This search finds the biaxial strain in the (110) plane that brings the density of YRh3B (Pm-3m) to 8.94 g/cm³, with a tolerance of 0.02 g/cm³. All runs were done with r2SCAN in GPAW. Only the settings 0, +1.5, +3 and +4.5 % can be used here, so any value in between has to be judged from these runs.

The first run, at 0 %, gives 9.25 g/cm³. At this point the result is too high. It is known that stretching a crystal usually lowers its density. Following that, the next run uses +1.5 %, and the value there is 9.10 g/cm³. A linear estimate from the last two runs puts the target near +3.1 %. We run at +3 %, the closest available setting, and get 8.93 g/cm³. That result is close enough to the target, and the search ends.